Using the unnamed code with r2SCAN, I searched for the pressure at which the Fermi velocity of ZrAg (P4/nmm) comes to 5.50 ×10⁵ m/s, within 0.02 ×10⁵ m/s. Calculations were possible at 0, 3, 6, 9 and 12 GPa, and at no other settings.

First run at 0 GPa: 5.04 ×10⁵ m/s. First run: an extreme setting, and the value is too low. There is nothing further out in that direction, so the search moves the other way. 3 GPa gives 5.17 ×10⁵ m/s. Drawing a straight line through the last two results puts the target near 10.6 GPa. I ran the nearest setting, 12 GPa, and got 5.51 ×10⁵ m/s. That is within the tolerance, so the search stops here.